# Finding the biaxial strain in the (100) plane that gives VO2 (I4/mmm) a wanted in-plane stress

At which biaxial strain in the (100) plane does the in-plane stress of VO2 (I4/mmm) reach −0.192 GPa, within 0.040 GPa? To answer this, calculations with PBEsol in Quantum ESPRESSO 7.5 are run at several settings. The settings available for the runs are limited to -1, -0.5, +0.5 and +1 %.

Starting at −1 %, we obtain −0.328 GPa. The result up to this point is too low. It is known that more stretching needs more tensile stress, so the setting has to be shifted accordingly, and with +0.5 % the calculation gives 0.208 GPa. A linear estimate from the last two runs places the target at roughly −0.62 %, so the next run is at the nearest available setting, −0.5 %. It gives −0.166 GPa. Since this is within the tolerance, no further runs are needed, and the search ends after three runs.